We asked at which pressure the density of NbSbO4 (Cmmm) reaches 5.503 g/cm³, to within 0.020 g/cm³, and answered this with PBE calculations in SIESTA. The setting can take only the values 0, 4, 8 and 12 GPa, and no other values were available for the calculations.

A first run at 12 GPa gives 5.926 g/cm³. Our value is too high. We know that pressure raises the density, so the next setting to try is 4 GPa, and it yields 5.657 g/cm³.

Fitting a straight line to the last two points gives an estimate of about −0.6 GPa. The next run is at the nearest available setting, 0 GPa, and gives 5.502 g/cm³. That result lies within the tolerance, so the search stops after three runs.

To make the procedure easier to follow, the runs described above are listed here in the order they were made.

```
pressure (GPa)  density (g/cm³)
12                        5.926
4                         5.657
0                         5.502
```